For Ge6Te2Se3S (C2/m), the pressure that gives a lattice parameter b of 3.98 Å, within 0.01 Å, is sought here with PBEsol in CP2K. The accessible settings are limited to 0, 1.5, 3 and 4.5 GPa, and no intermediate values can be run.

At 0 GPa, the first run gives 4.04 Å. Physically, pressure usually shortens the lattice parameters. The value so far being too high, the next run uses 3 GPa and produces 3.98 Å. That result lies within the tolerance, so the search stops here after two runs.